# A target refractive index among crystals that contain zinc

Which of these 9 crystals that contain zinc has a refractive index of 2.13, within 0.01? We find out by calculating one candidate after another with r2SCAN in the unnamed plane-wave code.

For every candidate, the band gap is available from earlier calculations. They are listed below.

| candidate | structure | band gap (eV) |
|---|---|---|
| RbZnF3 | cubic perovskite | 4.66 |
| Mg3ZnSe4 | P-43m | 2.81 |
| Zn2AlAgSe2S2 | Fmm2 | 1.98 |
| Zn3CdS4 | P-43m | 2.30 |
| MgZnSiGeP4 | I-4 | 1.58 |
| LiZnPS4 | I-4 | 3.08 |
| Zn7CdS8 | P3m1 | 2.16 |
| ZnSnO3 | R-3 | 2.20 |
| La2ZnSiO6 | R-3 | 4.64 |

Earlier results for crystals that contain zinc show that those with a larger band gap mostly have a lower refractive index. That guides the choice here.

We start with Zn7CdS8, which gives 2.34.

Too high, so we go to a larger band gap: Mg3ZnSe4 (2.81 eV), which gives 2.17.

A linear estimate puts the required band gap at about 2.96 eV. Among the remaining crystals LiZnPS4, at 3.08 eV, is nearest. Its result is 2.13.

This crystal meets the condition, and the search ends here.